Among 15 crystals that contain tellurium, the aim was to find one with a maximum zone-centre phonon frequency without LO shift of 321.1 cm⁻¹ within 10.0 cm⁻¹. The maximum zone-centre phonon frequency without LO shift was calculated for one candidate at a time with SevenNet-l3i5+D3(BJ) in SevenNet. Earlier calculations had given the volume per atom of every candidate. These values are collected in the following table.

| candidate | structure | volume per atom (Å³) |
|---|---|---|
| InTe | P-6m2 | 34.933 |
| As2Te2S | R3m | 23.575 |
| Al4TeSe2S | P3m1 | 25.960 |
| Al4Te2SeS | P3m1 | 27.761 |
| LaAgTeO | P3m1 | 25.376 |
| BeCd3Te2Se2 | P3m1 | 28.424 |
| Bi2Te3 | R-3m | 33.553 |
| In4Te2SeS | P3m1 | 31.944 |
| Gd2TeO2 | I4/mmm | 19.340 |
| As2Te3 | C2/m | 27.476 |
| Mo4TeSe6S | Pm | 20.195 |
| Y2TeO2 | I4/mmm | 18.924 |
| WMoTeSe3 | C2/m | 20.935 |
| La2TeO2 | I4/mmm | 21.744 |
| Sb2Te2Se | R-3m | 29.602 |

Candidates were selected using the trend found earlier for crystals that contain tellurium: a larger volume per atom mostly came with a lower maximum zone-centre phonon frequency without LO shift.

The initial candidate, Sb2Te2Se, gave a maximum zone-centre phonon frequency without LO shift of 185.9 cm⁻¹. Since the value fell short of the target, the next candidate had a smaller volume per atom. This was As2Te2S (23.575 Å³), which gave 236.2 cm⁻¹. The result was too low, so a crystal with a smaller volume per atom was chosen next: WMoTeSe3, with a volume per atom of 20.935 Å³. It gave 320.0 cm⁻¹. This value agreed with the target of 321.1 cm⁻¹ within the tolerance, and the crystal was taken as the one sought.